We are looking among 10 crystals that contain germanium for one with a net spin moment per atom of 2.899 μB, to within 0.100 μB. Each candidate is calculated separately with PBE+U in VASP.

For each candidate, the volume per atom is known from earlier calculations and is given in the following table.

| candidate | structure | volume per atom (Å³) |
|---|---|---|
| Eu3Ru2Ge3 | Cmcm | 22.82 |
| EuMn2Fe2Ge2 | Pmn2_1 | 15.80 |
| EuGe3Sn2 | Pbcm | 26.50 |
| SrNiGe2O6 | C2/c | 12.87 |
| La2Cr2GeO9 | C2/m | 12.73 |
| Gd2GeAs2 | Ibam | 26.57 |
| LaMnGe2O7 | Cmme | 12.58 |
| Rb4CoGe2O7 | P-1 | 20.91 |
| Gd4Co4Ge7 | I4/mmm | 17.35 |
| Cd2FeGe2O7 | P-42_1m | 14.21 |

Earlier results tell us that for crystals that contain germanium, the net spin moment per atom is mostly larger when the volume per atom is larger. That guides the choice here. First up is EuGe3Sn2, with a result of 1.182 μB. The result is below the target. We move to a larger volume per atom and pick Gd2GeAs2 (26.57 Å³), which gives 2.890 μB. That is within the tolerance, so this is the crystal we were looking for.